**Adjusting pressure to reach a target lattice parameter b in Zr3Ti5Si8 (Pmm2)**

At which pressure does the lattice parameter b of Zr3Ti5Si8 (Pmm2) reach 7.532 Å, within 0.002 Å? Calculations with PBE in Quantum ESPRESSO 7.5 answer the question. Calculations are available only at 0, 2, 4 and 6 GPa.

The search begins at 0 GPa, which gives 7.567 Å.

The value found up to this point is too high. Pressure usually shortens the lattice parameters, so the search moves to 2 GPa, where the result is 7.547 Å.

A straight line through the last two runs reaches the target at about 3.5 GPa. The nearest available setting is 4 GPa, which gives 7.532 Å.

The target is reached within the tolerance, and the search finishes here.

The runs are listed here in the order in which they were made.

```
pressure (GPa)  b (Å)
0               7.567
2               7.547
4               7.532
```